Search for Si3Ge7 (R3m): at what pressure is the lattice parameter a equal to 3.984 Å, within 0.002 Å? Each run is a PBE calculation in Quantum ESPRESSO. Runs are available only at 0, 0.5, 1 and 2 GPa.

Starting at 0 GPa gives 4.004 Å.
So far the value is too high. The search moves to 1 GPa because pressure usually shortens the lattice parameters. Result: 3.985 Å.
This is within the tolerance. The search ends.